Finding the share of Si replaced by Ge that gives Si (diamond) a target Young's modulus

The question is at which share of Si replaced by Ge the Young's modulus of Si (diamond) reaches 145 GPa, within 1 GPa. I answered it with PET-OMat-S calculations in UPET. The only settings I can do runs at are 0, 12.5, 62.5, 87.5 and 100 %.

I started at 100 % and got 100 GPa. A run at one limit of the range gave a value that is too low. The search can only move inward from there. Next comes 62.5 %, with a result of 122 GPa. From a linear estimate on the last two runs, the target should be at about 23 %. I went with 12.5 %, the nearest option, and it gives 143 GPa.

That step went the right way but not far enough, so I went further, to 0 %. It gives 146 GPa. That is within the tolerance, so I stopped there. Between the runs, an interpolation puts exactly 145 GPa at about 4.2 %.